The aim of this part of the work was to locate the strain along [010] under uniaxial stress for which the mean nearest-neighbour distance of Al4GaP5 (Imm2) equals 2.363 Å within a tolerance of 0.001 Å. The calculations were carried out with r2SCAN in the unnamed code. Since runs are possible only at -1, -0.5, 0, +0.5 and +1 %, the answer is restricted to these values.

At -0.5 %, the initial run gives 2.366 Å. It is known that stretching a crystal usually moves its atoms apart. As the current result was too high, this pointed to -1 % as the next setting, and the run there gave 2.362 Å. This value lies within the tolerance, so the search was complete after two runs. If one interpolates between the runs, the target of exactly 2.363 Å is reached near -0.875 %.